Among 14 crystals of three elements, we seek one with a volume per atom of 12.0 Å³ to within 0.6 Å³, calculating the volume per atom with MACE-MPA-0 in MACE for one candidate at a time.

Each candidate is listed below together with its mean atomic mass, which is known beforehand.

| candidate | mean atomic mass (u) |
|---|---|
| Li8SiO6 (P6_3cm) | 11.97 |
| Ni5CuSe6 (R-3) | 69.24 |
| Ba2Bi2O5 (P2_1/c) | 85.85 |
| MgCd4O5 (I-4) | 55.39 |
| Al3InAs4 (I4/mmm) | 61.93 |
| Mg8S3O5 (C2) | 23.16 |
| TiNbGe4 (F222) | 71.88 |
| Zn3Te2S (I-4m2) | 80.57 |
| MgCd3O4 (P-43m) | 53.19 |
| Mg3SeO6 (R-3) | 24.79 |
| HfS2O6 (Pa-3) | 37.62 |
| CoNi4Cu (Cm) | 59.54 |
| In2SbAs (Pmn2_1) | 106.58 |
| Zr3C2N (P6_322) | 51.95 |

In the case of crystals of three elements, earlier work shows that a higher mean atomic mass is largely associated with a larger volume per atom, and the search is steered accordingly.

1. The first candidate, In2SbAs, gives a volume per atom of 32.8 Å³.
2. The result is above the target, so Mg8S3O5, with a lower mean atomic mass of 23.16 u, is calculated next and gives 16.2 Å³.
3. With the value too high, a lower mean atomic mass is sought, and Li8SiO6 (11.97 u) is selected. It returns 9.4 Å³.

On the basis of the results obtained and the rule guiding the search, the sought crystal is expected to have a mean atomic mass between 11.97 u and 23.16 u. None of the remaining untested candidates falls within this interval, and the search therefore ends without a match after three runs. The closest result was obtained for Li8SiO6, at 9.4 Å³.